### Matching a set elastic constant C11 among crystals that contain thorium

Goal: find which of 10 crystals that contain thorium has an elastic constant C11 of 259.42 GPa, within 10.00 GPa. The elastic constant C11 is calculated for one candidate at a time with PBEsol in the unnamed code. Known volume per atom of the candidates, taken from earlier calculations:

| candidate | structure | volume per atom (Å³) |
|---|---|---|
| ThAl8Pd4 | I4/mmm | 16.22 |
| ThBi2 | P4/nmm | 30.97 |
| ThFe2Si2 | I4/mmm | 15.23 |
| ThRu3B2 | P6/mmm | 13.24 |
| ThNi2P2 | P4/nmm | 14.73 |
| ThAl8Ni4 | I4/mmm | 14.50 |
| Th2Cu | I4/mcm | 24.38 |
| Th2SbIO2 | P4mm | 21.42 |
| ThLaRu6B4 | P6/mmm | 13.26 |
| ThB2C | R-3m | 12.09 |

In crystals that contain thorium, volume per atom is a useful guide, since earlier results mostly pair a larger volume per atom with a lower elastic constant C11.

1. ThAl8Ni4 is calculated first and gives 285.56 GPa.
2. That is too high, so the next candidate should have a larger volume per atom: ThAl8Pd4, with 16.22 Å³, which gives 258.80 GPa.

Close enough to 259.42 GPa, so this crystal is the one looked for.